Finding the pressure at which ZnS (zinc blende) reaches a set maximum zone-centre phonon frequency without LO shift

Search over pressure for ZnS (zinc blende). Target maximum zone-centre phonon frequency without LO shift: 310 cm⁻¹ within 3 cm⁻¹. Each run is a PET-OMAD-S calculation in UPET 0.3.1. The available settings are 0, 2.5, 5, 7.5 and 10 GPa. No others can be run.

First setting 0 GPa. The value comes out as 278 cm⁻¹. An extreme setting was used for the first run. The value it gave was too low. The search can only move one way from there. 2.5 GPa came next. It gave 294 cm⁻¹. By a straight line through the last two results, the target lies near 5.0 GPa. 5 GPa is the closest setting available. It yields 308 cm⁻¹. This is close enough. The search is complete after three runs.

The table below gives every run described above, in order.

| pressure (GPa) | max. phonon at Γ, no LO shift (cm⁻¹) |
|---|---|
| 0 | 278 |
| 2.5 | 294 |
| 5 | 308 |